### Screening crystals of space group I-4m2 by minimum direct gap

We search among 8 crystals of space group I-4m2 for one with a minimum direct gap of 3.656 eV within 0.050 eV, computing one candidate at a time with HSE06 in VASP 6.6.1. For each candidate, the volume per atom is known from earlier calculations. The table lists these values.

\begin{tabular}{lr}
\hline
candidate & volume per atom (Å³) \\
\hline
KLiZnTe2 & 28.996 \\
Al2InAs3 & 24.563 \\
Ga3As2P & 22.015 \\
Al2InP3 & 22.053 \\
KLiHgTe2 & 31.460 \\
KLiCdTe2 & 31.699 \\
Be4CdSe3S2 & 17.826 \\
SiGeSn2O8 & 10.949 \\
\hline
\end{tabular}

Among crystals of space group I-4m2, a larger volume per atom has mostly gone together with a smaller minimum direct gap in earlier results, and the search makes use of this.

The search opens with Ga3As2P. Its minimum direct gap is 1.755 eV. To raise the result, we pick SiGeSn2O8, whose volume per atom is smaller at 10.949 Å³. The calculation gives 3.683 eV. For SiGeSn2O8 the value is 3.683 eV, close enough to 3.656 eV. The search takes two runs.